This search aims to find the share of Si replaced by Ga at which TiSi2 (Fddd) attains a distance to the site's neighbours of 2.6761 Å, to within 0.0020 Å, using PET-OMat-S calculations in UPET. Runs were possible at 0, 4.17, 6.25 and 25 % and at no other settings, which limits the question to these points.

The first run, at 4.17 %, gives 2.7052 Å.

The result lies above the target, and with only one run the direction is unknown, so a second run follows at 0 %, giving 2.6748 Å.

This lies within the tolerance, so the search ends here.

Between the calculated points, a value of exactly 2.6761 Å would correspond to about 0.18 %.